Target effective electron mass among crystals of space group P4/mmm

We screen 10 crystals of space group P4/mmm for an effective electron mass of 0.19 mₑ, within 0.01 mₑ, calculating one candidate after another with PBE in the unnamed plane-wave code.

Each candidate's minimum direct gap, as obtained in earlier calculations, is given in the table.

| candidate | minimum direct gap (eV) |
|---|---|
| K2SnPbBr6 | 1.039 |
| TaAlGe2O6 | 1.332 |
| K2SnPbI6 | 0.822 |
| NaSr2Ta3O10 | 2.514 |
| Ca2GaSbO6 | 1.745 |
| Ba3Ti2SnO9 | 1.984 |
| K2SnPbCl6 | 1.400 |
| LuYSc2O6 | 2.536 |
| CsCa2Nb3O10 | 2.112 |
| KLaSn2O6 | 1.712 |

Among crystals of space group P4/mmm, a larger minimum direct gap has mostly gone with a larger effective electron mass in earlier results. The search uses this as a guide.

1. The first candidate is TaAlGe2O6, with an effective electron mass of 0.26 mₑ.
2. To lower the result, K2SnPbBr6 is chosen for its smaller minimum direct gap of 1.039 eV. It gives 0.18 mₑ.

This crystal satisfies the target within tolerance and is the one sought.